Determination of the strain along [110] under uniaxial stress that yields a prescribed density in SnO2 (Fd-3m)

Calculations with PBEsol in VASP 6.6.1 are used to find the strain along [110] under uniaxial stress for which SnO2 (Fd-3m) attains a density of 5.59 g/cm³, to within 0.01 g/cm³. The settings considered here are restricted to -3.6, -2.4, -1.2 and 0 %.

Starting at -1.2 %, the calculation gives 5.62 g/cm³. It is known that stretching a crystal usually lowers its density. With the current value too high, the calculation was therefore repeated at 0 %, which yielded 5.59 g/cm³. With this value, the target of 5.59 g/cm³ is met within the tolerance, so the search was ended after two runs.